### Finding the biaxial strain in the (001) plane that gives ScAlGa2N4 (P-42m) the wanted minimum direct gap

Our question is this: which biaxial strain in the (001) plane brings the minimum direct gap of ScAlGa2N4 (P-42m) to 3.025 eV, to within 0.004 eV? To find out, we run calculations with PBE in SIESTA 5.4.2. The crystal structures themselves come from an earlier relaxation with PBEsol, a separate method. Only the settings -1, -0.5, 0, +0.5 and +1 % can be used for the runs, so we have to pick from this list.

We start at −1 % and get 3.087 eV. Here is what we know so far: the first run used the end of the range, and its value is too high. The remaining settings all lie on one side of it. Trying −0.5 % next, we get 3.068 eV. With a straight line through the two latest results, we expect the target near +0.63 %. The nearest setting we have is +0.5 %, and there we get 3.028 eV. Good, that lies within the tolerance of the target value. The search ends here.

Below you will find all of the runs above, listed in the order in which they were done.

| strain (%) | minimum direct gap (eV) |
|---|---|
| −1 | 3.087 |
| −0.5 | 3.068 |
| 0.5 | 3.028 |